### Searching crystals of four elements for a target band gap

To find which of 11 crystals of four elements reaches a band gap of 1.9 eV within 0.1 eV, calculations with G0W0@PBE in VASP are made candidate by candidate. All structures had first been relaxed with PBEsol. For every candidate the mean atomic mass is already known, as listed below.

\begin{tabular}{lrr}
\hline
candidate & structure & mean atomic mass (u) \\
\hline
MgZnCdO3 & P-3m1 & 42 \\
ZrHf2TiO8 & P2/m & 52 \\
BaZnAsF & P4/nmm & 74 \\
ZnGaPS & R3m & 50 \\
Al3SbAsP & Imm2 & 51 \\
ScGa2InO6 & P-3m1 & 40 \\
Al2InSbP2 & P3m1 & 59 \\
ZnCdTeSe & P3m1 & 96 \\
Si2GeSnO8 & Cmm2 & 31 \\
AlGaB2N4 & Amm2 & 22 \\
Ca2ZrTiO6 & Fm-3m & 32 \\
\hline
\end{tabular}

Earlier results for crystals of four elements show that those with a higher mean atomic mass mostly have a smaller band gap, which guides the choice among these candidates. The search starts with Si2GeSnO8, which gives 4.7 eV. Since the result is too high, the next candidate has a higher mean atomic mass. This is BaZnAsF, at 74 u, and it gives 0.9 eV. On a straight line through the two latest results, the target lies near a mean atomic mass of 63 u. Among the remaining candidates, Al2InSbP2 (59 u) is closest and yields 1.2 eV. The value falls short, so the choice falls on a lower mean atomic mass: Al3SbAsP (51 u) yields 1.7 eV. Taking a straight line through the last two results, a mean atomic mass of about 48 u should meet the target. This makes ZnGaPS, at 50 u, the next choice, and it gives 2.8 eV. The search ends here without a suitable crystal. Its guiding rule, applied to the results obtained so far, points to a mean atomic mass between 50 u and 51 u, yet no remaining candidate lies in this interval. Closest was Al3SbAsP, with 1.7 eV.